Goal: a lattice parameter c of 3.3294 Å for TiB2 (P6/mmm), within 0.0100 Å, by choosing the share of Ti replaced by Sc. Method: PBE, run in ABINIT 10.8.3. Runs are available only at 0, 33.3, 66.7 and 100 %.

First run: at 0 %, the result is 3.2257 Å.

The first run used an extreme setting. Its value is too low. Only settings on one side remain. The next run uses 66.7 %. It gives 3.4235 Å.

A linear estimate from the last two runs points to about 35 %. The closest setting we can use is 33.3 %. The result there is 3.3232 Å.

With 3.3232 Å at 33.3 %, the target of 3.3294 Å is met. The search ends after three runs.